### Searching among crystals that contain aluminium for a target minimum direct gap

Task: among 12 crystals that contain aluminium, find one with a minimum direct gap of 3.2 eV to within 0.2 eV. Candidates are calculated one after another with RPBE in GPAW 26.7.0. Before these calculations, all structures had been relaxed with PBE.

The candidates with their known mean atomic mass:

```
candidate,structure,mean atomic mass (u)
YAl3N4,Cmmm,28.23
ScAlN2,Pna2_1,24.99
Al4GaP5,I-4,33.25
YAl3O6,C2/m,26.58
GaAlN2,P-4m2,31.18
ScAlN2,I4_1/amd,24.99
Sc5AlN6,P31m,27.98
LiAlO2,R-3m,16.48
Al3GaSbAs2P,Amm2,56.66
AlGa2Sb3,P3m1,88.62
GaAlSb2,P3m1,85.06
YAl5N6,P3m1,25.65
```

Earlier results for crystals that contain aluminium show that those with a higher mean atomic mass mostly have a smaller minimum direct gap, which helps pick the next candidate.

1. Starting with Al4GaP5: 2.2 eV.
2. Below target. Next is LiAlO2, with a lower mean atomic mass (16.48 u). Result: 6.4 eV.
3. Linear estimate: a mean atomic mass of about 29.26 u. The nearest remaining candidate is YAl3N4 at 28.23 u, which gives 1.8 eV.
4. Too low, so we chose ScAlN2 (Pna2_1), with a lower mean atomic mass of 24.99 u. It gives 3.1 eV.

So this crystal is the one the search was after. Done after four runs.